The question here is which of 9 crystals of space group R3m that contain sulfur has a mean nearest-neighbour distance of 2.90 Å, within 0.02 Å. We calculate the mean nearest-neighbour distance one candidate at a time with vdW-DF-C09 in SIESTA.

For every candidate we already know the mean atomic mass, listed below.

```
candidate	mean atomic mass (u)
Ge2As2Te4S	93
Ge2Bi2Te4S	123
ScGeSbS4	53
Ge2Sb2Te4S	103
In2Ge2Te4S	102
MoS2	53
Zn5SeS4	53
GeS	52
NbSeS	68
```

Among crystals of space group R3m that contain sulfur, earlier results show that a higher mean atomic mass mostly comes with a larger mean nearest-neighbour distance. This guides which candidate we try next.

We start with Ge2As2Te4S, and its mean nearest-neighbour distance comes out as 2.80 Å. As the result falls short of the target, Ge2Sb2Te4S, with a higher mean atomic mass of 103 u, is calculated next and gives 2.90 Å. This is the crystal we were looking for, so the search ends here.